Searching point defects in crystals that contain germanium for a chosen maximum gap near the Fermi level

Which of 13 point defects in crystals that contain germanium has a maximum gap near the Fermi level of 2.3 eV, within 0.1 eV? We calculate the maximum gap near the Fermi level with r2SCAN in VASP, one candidate at a time.

The table below collects the distance to the site's neighbours of the candidates, taken from earlier calculations.

| candidate | crystal structure | defect | mean distance to neighbours (Å) |
|---|---|---|---|
| ZnGeO3 | R-3 | Au-doped, cell of 40 atoms | 2.160 |
| Si13Ge | R3m | 2.56% P | 2.342 |
| Si2GeSn | P-4m2 | As-doped, cell of 32 atoms | 2.483 |
| Hf2GeSnO8 | Immm | Ta-doped, cell of 36 atoms | 2.014 |
| GeSnO4 | P-42_1m | Al-doped, cell of 24 atoms | 1.932 |
| Si2GeSnO8 | Pm | 12.5% F | 2.181 |
| Zn2GeSnO6 | R3 | In-doped, cell of 40 atoms | 2.081 |
| ZnGeP2 | I-42d | 25% Au | 2.396 |
| In2Ge2O7 | C2/m | Cl-doped, cell of 33 atoms | 2.205 |
| SiGe3 | P3m1 | Sn-doped, cell of 36 atoms | 2.577 |
| Si5Ge | Cm | 25% Sb | 2.581 |
| Ga2GeS | I-42d | As-doped, cell of 32 atoms | 2.466 |
| Ru4Si3Ge | R3 | Ga-doped, cell of 32 atoms | 2.737 |

We can narrow the search with a trend seen in earlier results for point defects in crystals that contain germanium: those with a larger distance to the site's neighbours mostly have a smaller maximum gap near the Fermi level. For Si2GeSnO8 with 12.5% F, the first candidate, the calculated maximum gap near the Fermi level is 1.5 eV. That is too low. Moving to a smaller distance to the site's neighbours, we take Al-doped GeSnO4, whose distance to the site's neighbours is 1.932 Å. Its result is 2.4 eV. The search ends here, as this crystal matches what we were looking for.